Dependence of the volume per atom of Sb (Pm-3m) on pressure

The question addressed was at what pressure the volume per atom of Sb (Pm-3m) would be 31.468 Å³, with a tolerance of 0.100 Å³. It was answered by a series of LAK calculations in VASP. Runs were possible only at the following settings: 0, 1, 2 and 3 GPa.

The first run, at 0 GPa, gave 31.720 Å³. The current value was too high, and because pressure lowers the volume per atom, the search turned to the side this implied. At 1 GPa the result was 31.064 Å³. The target of 31.468 Å³ lay between the results for the neighbouring settings 0 GPa and 1 GPa, but neither came within the tolerance. The closer of the two was 0 GPa, with 31.720 Å³. A straight-line interpolation between the two results placed the target at about 0.4 GPa.